For AlTlAsP (P3m1), the share of As replaced by Sb is sought at which the lattice parameter c equals 7.1250 Å to within 0.0200 Å. The calculations use PBE in CP2K. The runs are restricted to the settings 0, 25, 50, 75 and 100 %. Intermediate values cannot be computed.

At 75 %, the first calculation yields 7.2155 Å. The result exceeds the target. To find which way to go, a further run is made at 100 %, which gives 7.3564 Å. The last two runs, joined by a straight line, point to about 59 %. At 50 %, the nearest setting available, the result is 7.1113 Å. This agrees with the target of 7.1250 Å within the tolerance. The search stops.